Reaching a set minimum direct gap in NaMgF3 (Pnma) by varying the strain along [100] under uniaxial stress

The question is which strain along [100] under uniaxial stress gives NaMgF3 (Pnma) a minimum direct gap of 6.84 eV, to within 0.01 eV. I answered it with PBEsol calculations in GPAW. Runs are only available at 0, +1.5, +3 and +4.5 %.

At 0 % the result is 6.89 eV. The value from the first run, at the edge of the available settings, is too high. That leaves one direction only, and +3 % gives 6.79 eV. A straight line through the last two runs reaches the target at about +1.5 %. The nearest available setting is +1.5 %, which gives 6.84 eV. Close enough to 6.84 eV, so that ends the search after three runs.